With PET-OMAD-S in UPET 0.3.1, 8 crystals of space group Cm are calculated one at a time until a minimum optical phonon frequency within 2.0 cm⁻¹ of 44.8 cm⁻¹ is found. Known mean atomic mass of the candidates:

```
candidate    mean atomic mass (u)
Al5AsP4                     33.37
YScAl4N6                    27.15
AlGa6As5N2                  60.57
Ga3B3Sb4As2                 73.21
Al2InBi2As                 110.28
Na2HgSnSe3S                 79.28
Ga6Sb5P                     88.18
AlIn5As6                    87.55
```

For crystals of space group Cm, previous results show that the minimum optical phonon frequency is mostly lower where the mean atomic mass is higher. The next candidate is chosen with this in mind.

First to be calculated is Ga3B3Sb4As2, with 51.7 cm⁻¹. The result exceeds the target. The next candidate therefore has a higher mean atomic mass: AlIn5As6 (87.55 u), which gives 41.3 cm⁻¹. Estimate (straight line through the last two results): mean atomic mass about 82.72 u. Nearest remaining: Na2HgSnSe3S (79.28 u). Result: 44.7 cm⁻¹. The crystal sought has thus been found, and the search is complete.